For CN (Pnnm), which share of C replaced by Si gives a formation energy of −0.5136 eV/atom, to within 0.0600 eV/atom? Calculations with PBEsol, run in Quantum ESPRESSO, will tell us. Calculations are possible at 0, 25, 50, 75 and 100 %, but not at any setting in between.

At 50 %, the first calculation gives −0.1418 eV/atom.

This is too high. With only one run it is not clear which way to go, so a second run is made at 100 %. It gives −0.9691 eV/atom.

A straight line through the last two runs reaches the target at about 72 %. The nearest available setting is 75 %, which gives −0.5002 eV/atom.

The target of −0.5136 eV/atom is met within the tolerance, and the search ends here.